### Search over pressure for the density of ZnTe (wurtzite)

Calculations with SCAN in VASP 6.6.1 were used to find the pressure at which the density of ZnTe (wurtzite) came to 5.70 g/cm³, to within 0.03 g/cm³. Runs were available for 0, 2, 4 and 6 GPa, and only for these.

The search began at 6 GPa, which gave 6.26 g/cm³. It is known that pressure raises the density. With the value too high, 4 GPa was chosen next and gave 6.09 g/cm³. From the last two runs, a linear estimate placed the target near -0.6 GPa. Since 0 GPa was the closest available setting, it was used, giving 5.70 g/cm³. Since this met the target within the tolerance, the search was complete after three runs.

Every run mentioned above appears in the table that follows, ordered as it was carried out.

```
pressure (GPa)  density (g/cm³)
6                          6.26
4                          6.09
0                          5.70
```